At what pressure does PtSe2 (CdI2 type) reach a lattice parameter c of 4.756 Å, within 0.007 Å? Calculations with PBE+D3(BJ) in VASP 6.6.1 can answer that, as follows. The set of settings is fixed at 0, 1, 2 and 3 GPa, and runs outside that set are not possible.

Starting at 0 GPa, the calculation gives 4.818 Å. So far the result is too high, and because pressure usually shortens the lattice parameters, the search moves to 2 GPa. That run gives 4.712 Å. The linear estimate from the last two runs is about 1.2 GPa. The nearest setting I can use is 1 GPa, and it gives 4.759 Å. That falls within the tolerance around the target, which ends the search.

The full list of runs, in the order they were carried out, is below.

| pressure (GPa) | c (Å) |
|---|---|
| 0 | 4.818 |
| 2 | 4.712 |
| 1 | 4.759 |